The question addressed is at which biaxial strain in the (001) plane the density of Ni3Ag3Sn2 (Pm) reaches 9.71 g/cm³, within 0.02 g/cm³. This is answered by PBEsol calculations in VASP. The runs are limited to 0, +1, +2 and +3 %, and no other settings can be calculated.

A first run was made at 0 %, giving 10.01 g/cm³. The value obtained so far is too high. Since stretching a crystal usually lowers its density, the next run is made with +1 %, which gives 9.91 g/cm³. The linear estimate based on the last two runs is about +3.0 %. Since +3 % is the nearest available setting, it was chosen, giving 9.70 g/cm³. The value is accepted, since it falls within the tolerance of the target. The search ends after three runs.